We search 8 crystals that contain aluminium for one with an effective hole mass of 0.187 mₑ within 0.020 mₑ, calculating the effective hole mass with optB88-vdW in CP2K 2026.2 for one candidate at a time. The structures come from a prior relaxation with PBEsol. Earlier calculations provide the band gap for every candidate, as the following table shows.

| candidate | structure | band gap (eV) |
|---|---|---|
| AlN | wurtzite | 4.43 |
| Al3P2N | Cmc2_1 | 2.08 |
| Al3AsP2 | P3m1 | 1.51 |
| Al2GaInBN5 | R3m | 1.14 |
| Al5InP6 | P31m | 2.04 |
| Al5Sb3As2 | I-4m2 | 0.92 |
| Al2GaAs3 | Imm2 | 1.36 |
| KAlSiO4 | P6_3 | 4.50 |

Earlier results for crystals that contain aluminium show that those with a larger band gap mostly have a larger effective hole mass, and this trend guides the choice among the candidates. Starting with KAlSiO4, we find an effective hole mass of 1.975 mₑ. Since the result is too high, the next candidate has a smaller band gap. For Al5Sb3As2 (0.92 eV), we obtain 0.203 mₑ. This crystal is the one sought, and the search ends.